**Tuning of the band gap of MoSeS (P-3m1) by number of layers**

The number of layers at which the band gap of MoSeS (P-3m1) reaches 0.615 eV within 0.030 eV is sought. It is determined by PBE+D3(BJ) calculations with GPAW 26.7.0. The settings available for runs are limited to 1, 2, 3 and 5 layers.

The first run, at 3 layers, gives 0.707 eV. Too high. A second run at 5 layers is needed to establish the direction and gives 0.629 eV. This is within the tolerance, and the search ends.